This search concerned the biaxial strain in the plane normal to [111] needed for NaI (rock salt) to reach a shortest interatomic distance of 3.239 Å, within 0.002 Å. The shortest interatomic distance was calculated with PBE, using the unnamed code. Runs were possible at -2.08, -1.67, -1.25, -0.42, 0, +0.42, +1.25, +1.67, +2.08 and +2.5 % and at no intermediate or further settings.

The first run, at 0 %, gave 3.264 Å. The result up to this point had been too high. As stretching a crystal usually moves its atoms apart, -2.08 % lay on the side that should correct this, and it gave 3.239 Å. Since this fell within the tolerance, the search stopped after two runs.